My aim is a crystal among 11 crystals of space group R-3c that contain oxygen with a mean nearest-neighbour distance of 1.55 Å, give or take 0.03 Å. I run PBE calculations in VASP for one candidate after another.

The mean atomic mass of each candidate is already known and is listed below.

| candidate | mean atomic mass (u) |
|---|---|
| MnBO3 | 23 |
| AlBiO3 | 57 |
| Rb3CuO2 | 59 |
| Rb6Br4O | 77 |
| Sr3ZnPtO6 | 56 |
| Sr3MgPtO6 | 53 |
| Sr3CdPtO6 | 61 |
| Fe2O3 | 32 |
| LiOsO3 | 49 |
| Ba4PdO6 | 68 |
| LuBO3 | 47 |

To choose the next candidate, I relied on earlier results for crystals of space group R-3c that contain oxygen: in these, a higher mean atomic mass mostly comes with a larger mean nearest-neighbour distance.

The first calculation, for Ba4PdO6, gives 2.33 Å. Above target, so the next candidate is LuBO3, with a lower mean atomic mass of 47 u. It gives 1.56 Å. This crystal meets the target of 1.55 Å, and I stopped the search here.